### Biaxial strain in the (0001) plane required for a given volume per atom of ZnCdSeS (P3m1)

This search looks for the biaxial strain in the (0001) plane that gives ZnCdSeS (P3m1) a volume per atom of 24.1 Å³, allowing 0.1 Å³. All runs are done in GPAW 26.7.0 with r2SCAN. Runs are possible only at the following settings: -0.75, 0, +0.75 and +1.5 %.

Run 1 is made at 0 %. Result: 23.9 Å³.

+0.75 % is chosen next because the value so far is too low and stretching a crystal usually gives it more volume. It gives 24.1 Å³. The value is within the tolerance. The search ends.